The task is to find the biaxial strain in the (110) plane at which Au (fcc) has an in-plane stress of 1.0 GPa, to within 0.2 GPa. The in-plane stress is calculated with PBE in Quantum ESPRESSO 7.5. Runs are possible at -2.4, -1.2, +1.2 and +2.4 % and at no other setting.

The first run, at +2.4 %, gives 1.6 GPa. It is known that more stretching needs more tensile stress. Since the value so far is too high, this points the search toward −1.2 %, and that setting gives −0.9 GPa. The linear estimate from the last two runs is about +1.5 %. The closest setting we can use is +1.2 %, and there the result is 0.9 GPa. This meets the target of 1.0 GPa within the tolerance, and the search ends.